Among 12 crystals that contain calcium, a crystal with a bulk modulus of 28.03 GPa (tolerance 5.00 GPa) is sought. Each candidate is calculated separately with MACE-MPA-0 in MACE.

Table: formation energy of each candidate, taken from earlier calculations.

```json
[
  {"candidate": "Ca6SiBiN2", "structure": "Fm-3m", "formation energy (eV/atom)": -0.84},
  {"candidate": "CaHfSi2", "structure": "Amm2", "formation energy (eV/atom)": -0.48},
  {"candidate": "CaMg4Sc", "structure": "F-43m", "formation energy (eV/atom)": -0.01},
  {"candidate": "Ba2CaHf3O9", "structure": "P4/mmm", "formation energy (eV/atom)": -3.49},
  {"candidate": "Ca2ZrHfS6", "structure": "Pmc2_1", "formation energy (eV/atom)": -1.74},
  {"candidate": "Sr2CaTe3", "structure": "P-3m1", "formation energy (eV/atom)": -1.74},
  {"candidate": "BaCaHf2O6", "structure": "P4/mmm", "formation energy (eV/atom)": -3.46},
  {"candidate": "SrCaCu2O4", "structure": "P4/mmm", "formation energy (eV/atom)": -1.88},
  {"candidate": "CaGa5", "structure": "F-43m", "formation energy (eV/atom)": -0.22},
  {"candidate": "SrCa2BiP", "structure": "P4/mmm", "formation energy (eV/atom)": -0.90},
  {"candidate": "SrCaHf2O6", "structure": "Pmm2", "formation energy (eV/atom)": -3.48},
  {"candidate": "Ca3MgSe4", "structure": "Imm2", "formation energy (eV/atom)": -1.72}
]
```

Earlier results for crystals that contain calcium show that those with a higher formation energy mostly have a lower bulk modulus. This guides the choice of candidates.

1. Run 1, Ca2ZrHfS6: 52.94 GPa.
2. The value is too high. SrCa2BiP, with its higher formation energy of -0.90 eV/atom, is calculated next and yields 29.64 GPa.

SrCa2BiP meets the target with 29.64 GPa. The search required two runs.